# Finding the pressure that gives KNaZn2F6 (Fm-3m) a target change in volume per atom

Using PET-OMAD-S in UPET, I searched for the pressure that gives KNaZn2F6 (Fm-3m) a change in volume per atom of −3.34 %, within 0.40 %. Only the settings 3, 6, 9 and 12 GPa can be calculated here.

The first run, at 6 GPa, gives −6.27 %.
Too low so far. Since a single run does not fix the direction, I run at 3 GPa as well and get −3.41 %.
It meets the target of −3.34 % within the tolerance, so I made no further runs.